This page tracks a search: what pressure brings the shortest interatomic distance of Na (bcc) to 3.84 Å, to within 0.04 Å? The calculations use PBE in the unnamed plane-wave code. The workflow accepts only -1, 0, 0.3, 0.7, 1.5, 3, 5, 7.5 and 10 GPa as settings, so the answer has to come from this list.

We begin with 0 GPa, which gives 3.63 Å. The current value is too low. Physics tells us that pressure usually brings the atoms closer together. On that basis we pick −1 GPa next and get 3.86 Å. This meets the target of 3.84 Å within the tolerance, which ends the search after two runs. Exactly 3.84 Å would come at about −0.913 GPa, by interpolation between the runs.